### Identification of a crystal with a specified band gap among crystals that contain tellurium

PBEsol calculations in GPAW 26.7.0 with local orbitals are used to identify, among 8 crystals that contain tellurium, a crystal whose band gap equals 0.442 eV within 0.020 eV. One candidate is calculated at a time. Structural relaxation was performed separately, using rev-vdW-DF2, before the properties were computed.

The mean atomic mass of each candidate, known beforehand, is listed below.

<table>
<tr><th>candidate</th><th>structure</th><th>mean atomic mass (u)</th></tr>
<tr><td>W4Te7Se</td><td>P3m1</td><td>142.29</td></tr>
<tr><td>Sn4TeSe2S</td><td>Pm</td><td>99.06</td></tr>
<tr><td>Re4Te7Se</td><td>P3m1</td><td>143.08</td></tr>
<tr><td>Ge2BiSb3Te8</td><td>Cm</td><td>124.31</td></tr>
<tr><td>Sn4Te7Se</td><td>P3m1</td><td>120.58</td></tr>
<tr><td>Pb4TeSe2S</td><td>Pm</td><td>143.30</td></tr>
<tr><td>Mo4Te7Se</td><td>P3m1</td><td>113.00</td></tr>
<tr><td>Ge4TeSe2S</td><td>Pm</td><td>76.02</td></tr>
</table>

Earlier results for crystals that contain tellurium show that a higher mean atomic mass mostly goes with a smaller band gap, and this trend is used to guide the choice of candidates. The search begins with Sn4Te7Se, for which a band gap of 0.000 eV is calculated. The value falls short of the target, so a candidate with a lower mean atomic mass is chosen. For Sn4TeSe2S (99.06 u), 0.467 eV is obtained. Since this result is too high, a crystal with a higher mean atomic mass is selected next: Mo4Te7Se, with 113.00 u, which gives 0.455 eV. The target of 0.442 eV is thus met by this crystal, and no further candidates were examined.